Goal: the biaxial strain in the (001) plane at which the in-plane stress of Si4SnC5 (I-4m2) reaches -2.6 GPa, within 0.4 GPa. Calculations use MACE-MPA-0 in MACE. Calculations can be done for -1.5, -0.75, +0.75 and +1.5 % and for no other settings.

At +1.5 %, the first calculation gives 4.3 GPa. More stretching needs more tensile stress. The value so far is too high. So +0.75 % is tried next. It gives 2.2 GPa.

Drawing a straight line through the two latest runs points to about -0.96 %. So the next run is at -0.75 %, which gives -2.3 GPa. The value is within the tolerance. The target was -2.6 GPa. Runs made: three runs.